### Identification of a crystal with a target longitudinal speed of sound among crystals that contain selenium

The aim was to find which of 9 crystals that contain selenium has a longitudinal speed of sound of 3.783 km/s to within 0.010 km/s. Candidates were calculated one after another with VASP at the N12 level.

Values of the mean atomic mass, available for all candidates beforehand, are collected below.

<table>
<tr><th>candidate</th><th>structure</th><th>mean atomic mass (u)</th></tr>
<tr><td>LiGa2AgSe4</td><td>I-4</td><td>71.27</td></tr>
<tr><td>Mg2InAgSe4</td><td>I-42m</td><td>73.40</td></tr>
<tr><td>LiGaSe2</td><td>I-42d</td><td>58.65</td></tr>
<tr><td>LiAlCd2Se4</td><td>I-42m</td><td>71.83</td></tr>
<tr><td>AlCd2AuSe4</td><td>I-42m</td><td>95.58</td></tr>
<tr><td>InCuSe2</td><td>P3m1</td><td>84.08</td></tr>
<tr><td>Ca2InAgSe4</td><td>I-42m</td><td>77.34</td></tr>
<tr><td>AlCd2AgSe4</td><td>I-42m</td><td>84.44</td></tr>
<tr><td>CaMgInAgSe4</td><td>I-4</td><td>75.37</td></tr>
</table>

Earlier results for crystals that contain selenium show that those with a higher mean atomic mass mostly have a lower longitudinal speed of sound. This trend was used to guide the choice of candidates.

The search was started with InCuSe2, giving 3.619 km/s.

The result lay below the target. Accordingly, a candidate with a lower mean atomic mass was selected, namely CaMgInAgSe4 (75.37 u), which gave 3.599 km/s.

With CaMgInAgSe4, the result departed from the target despite the rule of thumb, so the mean atomic mass is evidently not decisive on its own. The search was then continued. A crystal with a lower mean atomic mass was required, since the result was too low. For LiGa2AgSe4, with 71.27 u, the calculation yielded 3.778 km/s.

With this value, the crystal sought was found, and no further candidates were examined.